Change in volume per atom of NbWO5 (I4mm) as a function of pressure

Task: find the pressure at which NbWO5 (I4mm) has a change in volume per atom of −5.622 % (tolerance 0.200 %). Method: PBE, in the unnamed plane-wave code. Restriction: the setting is limited to 2, 4, 6 and 8 GPa.

First result, at 6 GPa, is −4.338 %. Above the target, with no direction known from a single run. Run 2, at 4 GPa: −2.925 %. A straight line through the last two runs reaches the target at about 7.8 GPa. The nearest available setting is 8 GPa, which gives −5.754 %. The target is −5.622 %, and this result is within the tolerance. Total: three runs.